# Choosing the strain along [1-100] under uniaxial stress that gives TaSe2 (P6_3/mmc) a wanted uniaxial stress

At which strain along [1-100] under uniaxial stress does the uniaxial stress of TaSe2 (P6_3/mmc) come to -3.016 GPa, within 0.300 GPa? This is answered with calculations in the unnamed code, using rVV10. The available settings are limited to -2.4, -1.2, +1.2 and +2.4 %.

At +2.4 %, the first run gives 2.957 GPa. At this point the value is too high. The relevant fact is that more stretching needs more tensile stress. This points to -1.2 % as the next setting. The run gives -1.512 GPa. A linear estimate from the last two runs puts the target near -2.4 %. The closest setting that can be used is -2.4 %. The run there gives -3.026 GPa. That meets the target of -3.016 GPa. No further runs are needed.